**Finding a crystal with a specified formation energy among crystals of space group P2_1/c**

Among 11 crystals of space group P2_1/c, we seek one with a formation energy of -2.687 eV/atom within 0.080 eV/atom. The calculations use PBEsol as implemented in VASP, one candidate at a time. Known values of the volume per atom, from earlier calculations, are listed for each candidate in the table.

```
candidate  volume per atom (Å³)
InAgBr4                   28.43
HfSiO4                     9.92
CoCuTe4                   21.44
HfSnO4                    12.31
LiCO2                      9.32
NaAuCl4                   25.22
NbSbO4                    13.47
Na2PdF4                   13.85
HfGeO4                    10.84
WMoO4                     10.91
KHSO4                     14.22
```

Previous results on crystals of space group P2_1/c indicate that the formation energy is mostly higher where the volume per atom is larger. The search relies on this trend.

We compute Na2PdF4 first and obtain -2.105 eV/atom. The value lies above the target, so we move to a smaller volume per atom. HfSiO4 has 9.92 Å³ and gives -3.104 eV/atom. A straight line through the last two results puts the target at a volume per atom of about 11.56 Å³. Among the remaining candidates, WMoO4 comes nearest, at 10.91 Å³. It gives -2.011 eV/atom. The result is too high. We therefore pick a crystal with a smaller volume per atom: HfGeO4, at 10.84 Å³. It gives -2.642 eV/atom. The search is complete after four runs, as this crystal meets the target within the tolerance.